Which of 11 crystals that contain indium has a band gap of 1.448 eV, within 0.100 eV? The band gap is calculated for one candidate at a time with PBE in CP2K. The crystal structures used here were relaxed beforehand with PBEsol. For all candidates the mean atomic mass is known in advance.

```
candidate          mean atomic mass (u)
Al2In3P5 (Imm2)                    55.3
Al4InBN6 (Cm)                      26.5
InBiH6 (P4/mmm)                    41.2
Al2InAs3 (P3m1)                    65.6
LiIn2AgSe4 (I-4)                   82.5
InTe (I4/mcm)                     121.2
In3Cu5O4 (Cm)                      60.5
InBN2 (R3m)                        38.4
Cs2InAgF6 (Fm-3m)                  60.2
InAgO (Cmme)                       79.6
TaInO4 (I4_1/amd)                  60.0
```

The candidates are crystals that contain indium. In earlier results for such crystals, a higher mean atomic mass mostly went with a smaller band gap. This rule guides the search. The first candidate is LiIn2AgSe4. Its band gap comes out at 0.833 eV. Since this falls short of the target, the search moves to a lower mean atomic mass. Al2InAs3 has 65.6 u and gives 0.831 eV. This is a step away from the target, contrary to the rule of thumb. The mean atomic mass of Al2InAs3 did not predict it well. The search continues. Since we're below the target, we try Al2In3P5, with its lower mean atomic mass of 55.3 u. It gives 1.502 eV. This crystal matches the target. The search ends after three runs.